We look for the biaxial strain in the (001) plane that brings the band gap of BaZrO3 (I4/mcm) to 3.16 eV, to within 0.01 eV, calculating with PBE in VASP. Only the settings -1, -0.5, 0, +0.5 and +1 % were available for the calculations.

The search begins at -1 %, with a result of 3.18 eV. Our first run used the outermost setting there is, and the value it gave is too high. That leaves just one side to explore, so we move on to -0.5 %, which yields 3.13 eV. Between the neighbouring settings -1 % and -0.5 %, the result passes from one side of 3.16 eV to the other, yet neither value is within the tolerance. We therefore keep -1 %, which gives 3.18 eV. A straight line through the two results suggests that the target would be met at about -0.80 %.